This search looks for the thickness of a film with (001) faces that gives LiScO2 (P4_12_12) a minimum direct gap of 3.493 eV ± 0.010 eV. The runs are made with PBEsol in Quantum ESPRESSO 7.5. Results can be obtained at 4.9, 6.6, 8.2 and 9.9 Å only.

At 4.9 Å, the first calculation gives 3.248 eV.

The first run used an end setting. Its result is too low. So the remaining candidates all lie on one side. The run at 8.2 Å comes next. It yields 3.467 eV.

The result is still short of the target, though it moved the right way. The next run, at 9.9 Å, gives 3.495 eV.

This matches the target of 3.493 eV within the tolerance. The search stops here.

Each run above appears in the table below. The rows follow the order of the runs.

```
thickness (Å)  minimum direct gap (eV)
4.9                              3.248
8.2                              3.467
9.9                              3.495
```